The biaxial strain in the (010) plane at which the band gap of GaAlN2 (Pm) reaches 3.05 eV, within 0.02 eV, is sought here by calculations with PBEsol in Quantum ESPRESSO. The settings considered here are restricted to -2.4, -1.2, 0, +1.2 and +2.4 %.

The search is begun at +1.2 %, where 2.71 eV is found. This value is too low, and a single run does not show in which direction to proceed, so a second run is made at -1.2 %. It gives 3.01 eV. The previous step fell short in the right direction. The next run is therefore made at -2.4 %, giving 3.06 eV. This lies within the tolerance, and the search was concluded after three runs. An exact value of 3.05 eV would correspond, by interpolation between the runs, to roughly -2.16 %.

The following table gathers every run reported here, in order of execution.

| strain (%) | band gap (eV) |
|---|---|
| 1.2 | 2.71 |
| -1.2 | 3.01 |
| -2.4 | 3.06 |